The biaxial strain in its plane is sought at which the ionisation energy of GeSe (single layer) comes to 4.28 eV (tolerance 0.03 eV). Method: PBEsol in GPAW. The available settings are 0, +0.8, +1.6 and +3.2 %, and no others.

A first run at +1.6 % yields 4.54 eV.

This is too high. To find the direction, a second run at 0 % gives 4.27 eV.

This lies within the tolerance. Done after two runs.